The density of Ir (fcc) is to reach 22.73 g/cm³, within 0.02 g/cm³, by a suitable choice of pressure. Calculations with PBEsol in the unnamed plane-wave code find it. The available settings are limited to 0, 2.5, 5 and 7.5 GPa.

Run 1, at 5 GPa, gives 23.01 g/cm³. Because pressure raises the density, a result that is too high calls for 0 GPa next. It gives 22.72 g/cm³. This lies within the tolerance, so the search ends after two runs. Between the runs, an interpolation puts exactly 22.73 g/cm³ at about 0.17 GPa.